For In2Au (antifluorite), we look for the biaxial strain in the (001) plane that brings the mean nearest-neighbour distance to 2.871 Å, allowing a deviation of 0.001 Å, and we do so by running PET-OMat-S calculations in UPET. The calculations, however, can be carried out only at -0.8, 0, +0.8 and +1.6 %, so any answer has to come from among these settings.

The first run, at 0 %, gives 2.878 Å. We know that stretching a crystal usually moves its atoms apart. With the current value too high, this points us toward -0.8 %, and the run there gives 2.870 Å. That falls within the tolerance, so no further runs are needed, and the search is complete after two runs.